At which pressure does the Fermi velocity of CoSi2 (fluorite) come to 7.562 ×10⁵ m/s, within 0.008 ×10⁵ m/s? This is answered with PBEsol in GPAW. Runs are available only at 0, 2, 4 and 6 GPa.

The first setting is 0 GPa. It gives 7.453 ×10⁵ m/s.

Too low a result at the end of the range leaves only one direction open. The first run gave such a result. The next run therefore uses 2 GPa. It yields 7.513 ×10⁵ m/s.

By a linear estimate from the last two runs, the target lies at about 3.6 GPa. The next run is at 4 GPa, the closest setting. It gives 7.568 ×10⁵ m/s.

The result is close enough to the target. The search took three runs.